We look for a crystal with a density of states near the Fermi level of 0.39 states/eV per atom, give or take 0.01 states/eV per atom, among 8 crystals that contain tungsten. The calculations use AM05 in Elk 10.4.9 and are done for one candidate at a time. The crystal structures used here had been relaxed beforehand with r2SCAN. For each candidate, the mean atomic mass is known in advance. It is listed here.

```
candidate         mean atomic mass (u)
AlW (Cmmm)                      105.41
TiRu5W4 (P4/mmm)                128.86
WP2 (C2/m)                       81.93
WSi2 (I4/mmm)                    80.00
TaRe2WP4 (Amm2)                 107.64
TaWMo2P4 (Amm2)                  85.07
TiCu6W (Pmm2)                    76.62
WO2 (I4_1/amd)                   71.95
```

For crystals that contain tungsten, earlier results suggest that the density of states near the Fermi level tends to be higher when the mean atomic mass is higher. We let this guide the search.

Our first choice is TaRe2WP4, which gives 0.49 states/eV per atom.

This is too high, so we turn to a crystal with a lower mean atomic mass: AlW, with 105.41 u. It gives 0.46 states/eV per atom.

Since the value is too high, we look for a lower mean atomic mass. WP2, at 81.93 u, gives 0.29 states/eV per atom.

Too low. We therefore choose TaWMo2P4, whose mean atomic mass is higher (85.07 u), and find 0.40 states/eV per atom.

This crystal meets the requirement, and we stop here after four runs.